## Finding the biaxial strain in the (110) plane that gives TiCo3 (Cu3Au type) a chosen net spin moment per atom

At which biaxial strain in the (110) plane does the net spin moment per atom of TiCo3 (Cu3Au type) reach 0.680 μB, within 0.004 μB? Calculations with PBEsol in SIESTA 5.4.2 answer this. Calculations are available only at -3, 0, +1.5 and +3 %.

The search starts at 0 %, which gives 0.648 μB. The result lies below the target, and one run cannot tell which way to move. Trying -3 % gives 0.145 μB. The step moved away from the target. Going to the other side, at +1.5 %, gives 0.681 μB. The search therefore ends, since the result is within the tolerance. Interpolating between the runs gives about +1.45 % for exactly 0.680 μB.